**A crystal with the wanted elastic constant C13 among crystals of three elements**

Which of the 10 crystals of three elements has an elastic constant C13 of 67.59 GPa, give or take 2.00 GPa? I checked one candidate at a time with PBEsol calculations in VASP 6.6.1.

The table below collects the volume per atom of the candidates from earlier calculations.

| candidate | volume per atom (Å³) |
|---|---|
| BaNaAs (P-6m2) | 30.2 |
| CsZnSb (P-6m2) | 35.2 |
| In3NiPd (P3m1) | 18.5 |
| MgCdTe2 (I-42d) | 33.8 |
| Sc3C2Br (P-3m1) | 15.4 |
| KAuTe (P6_3/mmc) | 30.7 |
| CoNi2Pt3 (P4/mmm) | 12.9 |
| WPbO4 (I4_1/a) | 14.8 |
| KLaS2 (R-3m) | 28.2 |
| RbZnCl3 (P6_3/mmc) | 25.1 |

The guide here was a trend from earlier results for crystals of three elements, in which a larger volume per atom mostly comes with a lower elastic constant C13.

I started with BaNaAs, which gave 7.38 GPa. Since the result was too low, I moved to a crystal with a smaller volume per atom, In3NiPd (18.5 Å³), and got 66.72 GPa. That puts it within the tolerance, so I stopped the search with this crystal.